**The mean nearest-neighbour distance of CdPb3Se4 (C2/m) as a function of biaxial strain in the (100) plane**

The aim is to find the biaxial strain in the (100) plane that brings the mean nearest-neighbour distance of CdPb3Se4 (C2/m) to 2.9373 Å, within 0.0006 Å. Each run is an rSCAN calculation in VASP 6.6.1. For reference, the available settings are -1.5, 0, +1.5 and +3 %, and no others.

The search starts at 0 %, with a result of 2.9440 Å. The value so far is too high. Since stretching a crystal usually moves its atoms apart, the next run moves to -1.5 %, which gives 2.9369 Å.

With this, the target of 2.9373 Å is reached within the tolerance, and no further runs are needed. Between the runs made, 2.9373 Å is reached at about -1.42 %, according to an interpolation.